Selecting from crystals of space group P2/m by mean nearest-neighbour distance

Which of 15 crystals of space group P2/m has a mean nearest-neighbour distance of 2.244 Å, within 0.040 Å? We calculate the mean nearest-neighbour distance one candidate at a time with PET-MAD-S 1.6 in UPET 0.3.1. Below, each candidate is listed with its mean atomic mass, which we already know.

```
candidate  mean atomic mass (u)
WGe4SnO8                  51.50
Ti4Si3Ge                  43.54
Zr4Si3Ge                  65.22
ScInN2                    46.95
Hf3Nb3CN5                 74.69
W3Mo                     161.87
TiTaMo2                  105.18
TiRu2WO8                  46.82
HfMo3N4                   65.30
VW2MoSi8                  61.60
MgInTe2I                 104.25
AlSbP2Br2                 61.75
Ru3WO8                    51.25
Li3AuB4C4                 25.76
Cs5RbI6                  125.95
```

Earlier results give us a hint for crystals of space group P2/m. Those whose mean atomic mass is higher mostly have a mean nearest-neighbour distance that is larger, so we pick candidates with that in mind.

We start with Cs5RbI6, whose mean nearest-neighbour distance comes out as 3.934 Å. Since the result is above the target, we pick a crystal with a lower mean atomic mass, namely Li3AuB4C4 (25.76 u). It gives 1.830 Å. The last two results, joined by a straight line, call for a mean atomic mass of about 45.47 u. We take TiRu2WO8, the nearest remaining match at 46.82 u, and get 1.941 Å. Linear estimate from the last two results: a mean atomic mass of about 104.31 u. The nearest remaining candidate is MgInTe2I, with 104.25 u, and it gives 2.877 Å. A linear estimate from the last two results points to a mean atomic mass near 65.41 u. Among those left, HfMo3N4 is closest with 65.30 u, and its result is 2.190 Å. The value falls short, so we look for a higher mean atomic mass. Hf3Nb3CN5 has 74.69 u and gives 2.213 Å. That matches the target of 2.244 Å, so this is the crystal we were looking for, found after six runs.